# Looking through films that contain gallium for the right electron affinity

The question was which of 9 films that contain gallium had an electron affinity of 3.71 eV, within 0.03 eV. We calculated the electron affinity one candidate at a time, with vdW-DF in SIESTA. Before any of this, the crystal structures had been relaxed with PBE.

From earlier calculations we already had the band gap of each candidate, listed below.

```
candidate          crystal structure                    film  band gap (eV)
Al6Ga4Sb5As5(100)                  –  8 Å, Sb at the surface            0.8
Al6Ga4As5P5(100)                   –   8 Å, P at the surface            1.4
Ga2In3As4P(11-20)                R3m                   8.4 Å            1.0
Ga2SbP(11-20)                    R3m                   6.2 Å            0.3
AgGaS2(110)                    I-42d                   4.1 Å            2.6
AlGaO3(100)                     C2/m                   5.9 Å            3.0
Al3Ga2As5(100)                     –  8 Å, As at the surface            1.4
GaN(110)                 zinc blende                   4.8 Å            1.2
AlGa4As5(010)                     Cm                   4.1 Å            1.8
```

The choice was guided by earlier results for films that contain gallium, where those with a larger band gap mostly had a smaller electron affinity.

First up was Al3Ga2As5(100). Its electron affinity was 3.91 eV. It was too high, so we went for a crystal with a larger band gap. That was AgGaS2(110), at 2.6 eV, and it came out at 3.70 eV. So this crystal was the one, and the search ended.